# Finding the share of Si replaced by Sn at which Si2GeN4 (R3m) reaches a chosen band gap

We wish to determine the share of Si replaced by Sn that brings the band gap of Si2GeN4 (R3m) to 2.90 eV, to within 0.10 eV. The calculations are made in the unnamed plane-wave code with HSE06. All structures had been relaxed beforehand, using PBE. In the present case, a calculation can be run at 0, 25, 50, 75 and 100 % only.

A first calculation is made at 0 %. The result is 3.81 eV. Since the first run sat at the edge of the available settings and its value was too high, the remaining settings all lie on one side. Of these, 50 % is tried next and gives 2.37 eV.

If we draw a straight line through the last two runs, it meets the target at roughly 32 %. We therefore take the nearest available setting, 25 %, and obtain 2.96 eV. The value agrees with the target of 2.90 eV within the tolerance, which concludes the search after three runs.